Screening crystals that contain oxygen for a target density

The aim is to find which of 9 crystals that contain oxygen has a density of 5.540 g/cm³, within 0.100 g/cm³. The density is calculated with PBE in Quantum ESPRESSO 7.5, one candidate at a time.

The mean atomic mass of each candidate is known beforehand and appears in the table below.

```
candidate,mean atomic mass (u)
Sr2TiNbO6 (P4/mmm),41.2
LaSn2PbO6 (R32),68.0
Mg4ZnO5 (I4/mmm),24.3
SrCaTi2O6 (Amm2),31.9
CaHfTiPbO6 (I-4),57.0
Ba3SiO5 (I4/mcm),57.8
SrWO4 (I4_1/a),55.9
GaBiO3 (C2/m),65.3
Sr2TiIrO6 (P4/mbm),51.1
```

Among crystals that contain oxygen, a higher mean atomic mass has mostly gone together with a higher density in earlier results, and the search uses this as a guide.

For Mg4ZnO5, the first candidate, the result is 4.149 g/cm³. The value is below the target. The next candidate therefore has a higher mean atomic mass: SrCaTi2O6, at 31.9 u, gives 4.441 g/cm³. Joining the last two results with a straight line points to a mean atomic mass of about 60.5 u. Among those still untried, Ba3SiO5 (57.8 u) is nearest, and its result is 5.573 g/cm³. This crystal is therefore the one that was looked for, and the search ends here.